We search 15 crystals of two elements for one with a density of 16.3 g/cm³, within 0.4 g/cm³. One candidate at a time is calculated with PBEsol in VASP.

The table below lists the mean atomic mass of each candidate, which is already known.

```
candidate            mean atomic mass (u)
TiH (P4_2/mmc)                         24
Al2Te3 (R3)                            87
HfZn2 (cubic Laves)                   103
Hf2Al (I4/mcm)                        128
ZnIn5 (R32)                           107
Ti2W3 (I4/mmm)                        129
W2Mo (I4/mmm)                         155
In2Ag (C2/m)                          113
TaBe2 (cubic Laves)                    66
Al2Cu (P-3m1)                          39
LaSi2 (I4_1/amd)                       65
HfSn (Pnma)                           149
Cu2Rh (CdI2 type)                      77
Mn2O3 (Ia-3)                           32
MoO3 (ReO3 type)                       36
```

For crystals of two elements, earlier results give a useful rule: when the mean atomic mass is higher, the density is mostly higher too. The choice below follows this rule.

The first calculation is for In2Ag and gives 8.6 g/cm³. Too low. Following the rule of thumb, we pick W2Mo, with a higher mean atomic mass of 155 u. The result is 16.4 g/cm³. The value is within the tolerance. This crystal is therefore the one sought, and the search ends after two runs.